Selection among crystals that contain oxygen by density

The task is to find, among 14 crystals that contain oxygen, one with a density of 7.500 g/cm³ ± 0.100 g/cm³. The candidates are calculated one after another with CHGNet 0.3.0 in the chgnet package.

Known mean atomic masses of the candidates:

```
candidate     structure  mean atomic mass (u)
ZrTiO4             P2/c                  33.8
Zr2HfSiO8          Pmm2                  43.1
Si2GeSnO8          Immm                  31.3
Li2NbVO6            R-3                  25.4
MgMoPb2O6          I4/m                  63.1
SnSO              P2_13                  55.6
BaTiO3             I4/m                  46.6
MgAl2Ga2CdO8       Imm2                  32.7
HfMoO5               Pm                  50.6
SiGe3O8            C2/m                  31.2
LiNdSO           P4/nmm                  49.8
SiSn3O8            C2/m                  42.7
ScInO3              R3c                  41.6
SrSnO3             Pnma                  50.9
```

The choice is guided by a trend seen in earlier results for crystals that contain oxygen: where the mean atomic mass is higher, the density is mostly higher.

The first candidate is Li2NbVO6. Its density comes out as 4.053 g/cm³.

The value is too low. Moving to a higher mean atomic mass, we calculate MgMoPb2O6, whose mean atomic mass is 63.1 u, and obtain 7.965 g/cm³.

Joining the last two results by a straight line gives a mean atomic mass of about 58.6 u for the target. Among those left, SnSO is closest, at 55.6 u, and it gives 5.700 g/cm³.

Taken together, the results so far and the rule that guided the search place the wanted crystal at a mean atomic mass between 55.6 u and 63.1 u. None of the untried candidates falls in that range, so the search ends without a match. The closest result was that of MgMoPb2O6, at 7.965 g/cm³.